## Which value of the biaxial strain in the (001) plane brings MnAs (Pnma) to the wanted density

The question was what biaxial strain in the (001) plane brings the density of MnAs (Pnma) to 8.021 g/cm³, give or take 0.009 g/cm³. I searched for the answer with PBEsol in Quantum ESPRESSO 7.5. Any run I do has to be at one of -1.5, -1, -0.5 and 0 %, as no other settings are possible.

At 0 %, the first result was 7.907 g/cm³. The last result was too low, and since stretching a crystal usually lowers its density, -1 % was the sensible next setting. That run gave 7.999 g/cm³.

I was heading the right way but hadn't reached the target, so I tried -1.5 % next. The result was 8.045 g/cm³. I ended without a setting that works. -1.5 % and -1 % are adjacent settings whose results bracket 8.021 g/cm³, yet both miss the tolerance. -1 % comes closest at 7.999 g/cm³, and interpolating linearly puts the target near -1.24 %.